Calculations with PBE0@PBE in GPAW are used to find the biaxial strain in the (100) plane at which the minimum direct gap of CsTlP2S6 (Imm2) comes to 3.57 eV, allowing a deviation of 0.01 eV. These calculations start from structures that had been relaxed with PBEsol. Calculations can be performed only at the following settings: -2.4, -1.2, 0, +1.2 and +2.4 %.

At 0 %, the starting point, the result is 3.53 eV. As the result is too low and its dependence on the setting is not yet known, a second run is carried out at −2.4 %. The value obtained is 3.48 eV. On a linear estimate from the preceding two runs, the target should be met near +1.9 %. The next run is at +2.4 %, the nearest setting available, and gives 3.57 eV. This result agrees with the target of 3.57 eV within the tolerance, and the search ends after three runs.